**Adjustment of pressure to set the bulk modulus of Be (hcp)**

This section finds, by PET-OMAD-S calculations in UPET, the pressure at which the bulk modulus of Be (hcp) comes within 1.00 GPa of 133.68 GPa. Calculations are available only at 0, 1.5, 3, 4.5 and 6 GPa.

At 1.5 GPa, the calculation yields 126.79 GPa.

The result lies below the target. To find out which way the value moves, a run at 4.5 GPa is made, giving 137.70 GPa.

By a linear estimate from the two latest runs, the target lies at about 3.4 GPa. The run is made at 3 GPa, the nearest possible setting, and gives 132.98 GPa.

This meets the target within the tolerance. No further runs were made.